Among 12 crystals of four elements, we look for a shear modulus of 103 GPa with a tolerance of 3 GPa. The shear modulus of each candidate is calculated with PET-OMat-S in UPET, one at a time.

Earlier calculations give the volume per atom of each candidate, as listed below.

| candidate | volume per atom (Å³) |
|---|---|
| Mg2Cd2Te3Se (Pmmm) | 26.60 |
| Y2Ni2BiSb (R3m) | 22.05 |
| CdGeB2C (Pmn2_1) | 14.18 |
| CaLi4MgSi2 (R3m) | 18.94 |
| SrZnGaPt (R3m) | 23.21 |
| TiAl2W3C2 (P3m1) | 13.49 |
| YScIn2N4 (I-4m2) | 13.17 |
| Cr2Co2SiGe (P-3m1) | 11.84 |
| Ti3CoNi4Si4 (Pm) | 12.67 |
| Ni2PtRu2Si10 (R3m) | 14.72 |
| VGaSnC (P3m1) | 17.29 |
| NaTiNCl (R3m) | 15.25 |

Among crystals of four elements, a larger volume per atom mostly goes with a lower shear modulus, as earlier results show. We use this to choose among the candidates.

Candidate 1 is Mg2Cd2Te3Se, with a calculated shear modulus of 27 GPa. To raise the result, we choose a smaller volume per atom. The candidate TiAl2W3C2 (13.49 Å³) gives 101 GPa. This matches the target of 103 GPa within the tolerance, so this crystal is the one we are looking for.